Screening crystals that contain bromine by entropy at 298 K

I searched 11 crystals that contain bromine for an entropy at 298 K of 44.4 J/(K·mol of atoms), allowing 0.9 J/(K·mol of atoms). The calculations were made with PBEsol in VASP, one candidate after another. The table below lists the volume per atom of each candidate, as known from earlier calculations.

<table>
<tr><th>candidate</th><th>structure</th><th>volume per atom (Å³)</th></tr>
<tr><td>PbBr2</td><td>Pnma</td><td>29.80</td></tr>
<tr><td>PbBrF</td><td>P4/nmm</td><td>21.59</td></tr>
<tr><td>Li4BrCl3</td><td>Pm-3m</td><td>17.17</td></tr>
<tr><td>Rb4Br3Cl</td><td>Pm-3m</td><td>38.96</td></tr>
<tr><td>TlBr</td><td>rock salt</td><td>35.27</td></tr>
<tr><td>Ag4BrCl3</td><td>Pm-3m</td><td>20.88</td></tr>
<tr><td>RbKBr2</td><td>P4/mmm</td><td>37.86</td></tr>
<tr><td>KBrO3</td><td>R3m</td><td>16.64</td></tr>
<tr><td>Li3BrO</td><td>Pm-3m</td><td>12.21</td></tr>
<tr><td>NaBr</td><td>rock salt</td><td>25.87</td></tr>
<tr><td>Cu4IBr3</td><td>P-43m</td><td>22.93</td></tr>
</table>

Among crystals that contain bromine, a larger volume per atom has mostly gone together with a higher entropy at 298 K in earlier results, and this guided the search.

1. I began with TlBr, whose entropy at 298 K came out as 60.9 J/(K·mol of atoms).
2. As the value was too high, I moved to Cu4IBr3, whose volume per atom of 22.93 Å³ is smaller. It gave 44.2 J/(K·mol of atoms).

That result identifies the crystal I was looking for, and no further candidates were examined.